## Finding the biaxial strain in the (0001) plane that gives Zr2Hf3Te5S5 (P3m1) a chosen density

The task is to find the biaxial strain in the (0001) plane at which Zr2Hf3Te5S5 (P3m1) has a density of 6.529 g/cm³, give or take 0.008 g/cm³. We use PBE+D3(BJ) in VASP 6.6.1 and try one setting after another. Only 0, +0.5, +1 and +1.5 % are available as settings for the runs, and any answer must be chosen from among them.

A first run at +1 % gives us 6.583 g/cm³.
Since the result so far is too high and since stretching a crystal usually lowers its density, the sensible next step is +1.5 %. Running it gives 6.534 g/cm³.
This is close enough to 6.529 g/cm³ to count as a match, so no further runs are needed. In total we made two runs.